For HfO2 (rutile), the share of O replaced by N that brings the gap between filled and empty levels to 0.14 eV within 0.04 eV was sought through calculations with PBE in SIESTA. Before the present calculations, all structures had been relaxed using PBEsol. Only the values 0, 6.25, 12.5 and 25 % can be sampled in the calculations.

At 25 %, the first calculation yielded 0.00 eV.

Since the first run, at the outermost setting, gave too low a value, only one direction was left open. Accordingly, 12.5 % was examined next, and 0.11 eV was obtained.

As this falls within the tolerance, no further settings were examined.